# The net spin moment per atom across crystals with the Heusler structure that contain silicon and the search for a target value

The study searches 9 crystals with the Heusler structure that contain silicon for one with a net spin moment per atom of 0.48 μB, within 0.03 μB. We compute the net spin moment per atom for one candidate after another, using r2SCAN in VASP. The table below lists the density of states near the Fermi level of every candidate from earlier calculations.

| candidate | DOS within 0.2 eV of the Fermi level (states/eV per atom) |
|---|---|
| MnCo2Si | 0.3 |
| Mn2FeSi | 0.4 |
| FeNi2Si | 0.5 |
| MnNi2Si | 0.5 |
| MnAg2Si | 0.2 |
| Zn2FeSi | 0.6 |
| MnFe2Si | 0.9 |
| CoNi2Si | 1.3 |
| FeRu2Si | 0.5 |

Earlier results for crystals with the Heusler structure that contain silicon show that those with a higher density of states near the Fermi level mostly have a smaller net spin moment per atom. This guides the choice of candidates.

Our first calculation, on FeNi2Si, returns 0.87 μB. Too high. The next candidate, MnFe2Si, has a higher density of states near the Fermi level (0.9 states/eV per atom) and yields 1.37 μB. Contrary to the rule of thumb, MnFe2Si takes the value further from the target. The density of states near the Fermi level alone does not decide the outcome, and we continue. Since the value lies above the target, we choose a higher density of states near the Fermi level and calculate CoNi2Si (1.3 states/eV per atom), which gives 0.47 μB. This crystal is the one the search looks for, so it ends here.